Strain along [010] under uniaxial stress needed to reach a target uniaxial stress in Ta2O5 (Cmmm)

We look for the strain along [010] under uniaxial stress at which the uniaxial stress of Ta2O5 (Cmmm) equals 3.83 GPa, allowing a tolerance of 0.40 GPa. The answer comes from calculations with PBEsol in SIESTA 5.4.2. The runs were limited to -1.5, -0.75, +0.75 and +1.5 %, and any answer has to be chosen from among these settings.

We begin at -0.75 %, where the calculation gives -2.35 GPa.

The value so far is too low. Since more stretching needs more tensile stress, the next setting to try is +1.5 %, which gives 3.64 GPa.

That result is close enough to the target of 3.83 GPa, and no further runs are needed.